### Finding the share of Y replaced by Sc that gives YPtSb (half-Heusler) the wanted density

I ran LDA in GPAW 26.7.0 to find the share of Y replaced by Sc at which YPtSb (half-Heusler) reaches a density of 9.833 g/cm³. The tolerance was 0.006 g/cm³. At the moment the only settings I can compute are 0, 25, 50, 75 and 100 %.

The first run, at 50 %, gives 9.891 g/cm³.

The value is above the target. With a single run the direction is unclear, so I tried 75 %. That gives 9.862 g/cm³.

From the last two runs, a linear estimate gives about 100 %. The closest available choice is 100 %. The result there is 9.835 g/cm³.

That result meets the target within the tolerance. No further runs are needed.